Using VASP with PBE, we searched for the thickness of a film with (001) faces that brought the density of states near the Fermi level of TiSi (Pnma) to 1.053 states/eV per atom, within a tolerance of 0.020 states/eV per atom. Only the settings 5, 7.5, 10 and 12.5 Å were available for the calculations.

The search began at 5 Å, which gave 1.267 states/eV per atom. With the first result too high at an end of the available range, all remaining candidates lay on a single side. 7.5 Å was tried next and gave 1.065 states/eV per atom. This value fell within the tolerance, so the search was concluded after two runs.